One at a time, 12 crystals of space group P3m1 are calculated with HSE03 in VASP 6.6.1 until one reaches a minimum direct gap of 2.18 eV, within 0.07 eV. Before these calculations, all structures had been relaxed with PBE. The mean atomic mass is already known for every candidate:

| candidate | mean atomic mass (u) |
|---|---|
| Zn2SeS | 60.45 |
| AlIn3Sb4 | 107.31 |
| AlIn3As4 | 83.89 |
| Al4InBN6 | 26.47 |
| AlIn3N4 | 53.43 |
| ZnCdO2 | 52.45 |
| Al2GaSb2As | 73.69 |
| SiGe | 50.36 |
| MgHgS2 | 72.25 |
| SiGe7 | 67.06 |
| AlIn3P4 | 61.92 |
| Sc2CS | 33.50 |

Among crystals of space group P3m1, earlier results link a higher mean atomic mass to a smaller minimum direct gap in most cases. The search uses this. The first candidate is Sc2CS, with a minimum direct gap of 1.94 eV. Too low, so the search moves to a lower mean atomic mass and takes Al4InBN6 (26.47 u), which yields 2.17 eV. The search ends here. This crystal meets the target of 2.18 eV.